### Finding the pressure at which MgTe (wurtzite) reaches a target band gap

The question here is the pressure at which the band gap of MgTe (wurtzite) comes to 2.32 eV, within 0.03 eV. It is answered by calculations with LDA in FLEUR. The structures entering these calculations are those obtained earlier by relaxation with PBE. Calculations can be done at 0, 1.5, 3 and 6 GPa and at no other setting.

Starting at 0 GPa, the result is 2.13 eV.

A value that is too low at the outermost setting leaves a single direction open. The search therefore continues with 1.5 GPa and obtains 2.31 eV. The result lies close enough to 2.32 eV, so the search stops after two runs.